# Searching among crystals that contain phosphorus for a crystal with a given density

I want to find, among 13 crystals that contain phosphorus, one with a density of 2.33 g/cm³ within 0.10 g/cm³. Each candidate is calculated separately with revPBE+D3 in SIESTA. I use the known mean atomic mass of the candidates, given in the following table.

| candidate | structure | mean atomic mass (u) |
|---|---|---|
| Ga4SbP3 | P-43m | 61.7 |
| Al2SbP | Cm | 51.7 |
| Ga7As2P5 | R3m | 56.6 |
| Na3P | I4/mmm | 25.0 |
| Cd2PCl | R3m | 72.8 |
| Al5BiP4 | I-4 | 46.8 |
| Al4Sb2AsP | Cm | 57.2 |
| Al5SbP4 | I-4 | 38.1 |
| In3Sb2P | Imm2 | 103.2 |
| Na9SbP2 | Immm | 32.6 |
| AlP | zinc blende | 29.0 |
| MgAgP | Pnma | 54.4 |
| Ga4AsP3 | P-43m | 55.8 |

Earlier results for crystals that contain phosphorus show that those with a higher mean atomic mass mostly have a higher density. I use this to choose the next candidate.

My first choice is Al5SbP4, which gives 2.87 g/cm³. The result is above the target. Next I try AlP, whose mean atomic mass is lower (29.0 u), and obtain 2.35 g/cm³. This crystal is the answer, and I need no further candidates.